The strain along [010] under uniaxial stress at which the volume per atom of YSc2Al2InN6 (C2) reaches 11.14 Å³, within 0.01 Å³, was determined from PET-OMAD-S calculations performed with UPET. The search is limited to the values -1.6, -0.8, 0, +0.8 and +1.6 %, at which calculations can be performed.

The search was started at -1.6 %, where 10.96 Å³ was found. The value obtained so far was too low. Since stretching a crystal usually gives it more volume, the search moved to 0 %, which gave 11.05 Å³. A linear estimate from the previous two runs suggests +1.60 %. Accordingly, +1.6 % was chosen as the nearest available setting, yielding 11.14 Å³. The target of 11.14 Å³ is thus met within the tolerance, and the search was concluded after three runs.

The following table collects every run described in this section, in the sequence in which it was carried out.

```json
[
  {"strain (%)": -1.6, "volume per atom (Å³)": 10.96},
  {"strain (%)": 0, "volume per atom (Å³)": 11.05},
  {"strain (%)": 1.6, "volume per atom (Å³)": 11.14}
]
```